# Finding the strain along [001] under uniaxial stress at which BaTi2Sb2S (P4/mmm) reaches a target volume per atom

Sought: the strain along [001] under uniaxial stress that brings the volume per atom of BaTi2Sb2S (P4/mmm) to 23.65 Å³, within 0.02 Å³. Each run uses PBEsol in Quantum ESPRESSO 7.5. The choice is limited to -0.8, 0, +0.8 and +1.6 %, since calculations are possible at these settings and at no others.

The first run, at -0.8 %, gives 23.53 Å³. It is known that stretching a crystal usually gives it more volume. Because the current value is too low, the next run used 0 % and obtained 23.65 Å³. That result is within the tolerance, and the search stops after two runs.